The question was which of 10 crystals of three elements has a band gap of 0.452 eV, to within 0.100 eV. I calculated the band gap for one candidate at a time with PBEsol in GPAW.

We already have the mean atomic mass for all of them, as listed here.

```
candidate  structure  mean atomic mass (u)
Na6BiN         P-6m2                 45.12
TiZnO3          Imma                 32.25
MgSiN2         I-42d                 20.10
Al2SbP          R-3m                 51.67
Mg3Cu8Pd       P-4m2                 57.31
CaMnO3        I4/mcm                 28.60
LaIn2Fe         Cmmm                106.10
NbBS4       I4_1/amd                 38.66
ZrSi5N8           Pm                 24.55
ZrTi2Si2      I4/mmm                 48.63
```

Within crystals of three elements, earlier results point to a smaller band gap for those with a higher mean atomic mass in most cases, so I used that as a guide. For Na6BiN, the first candidate, the band gap came out as 0.000 eV. With the result too low, I turned to NbBS4, which has a lower mean atomic mass (38.66 u), and obtained 0.470 eV. This crystal fits the target, so no further candidates needed checking.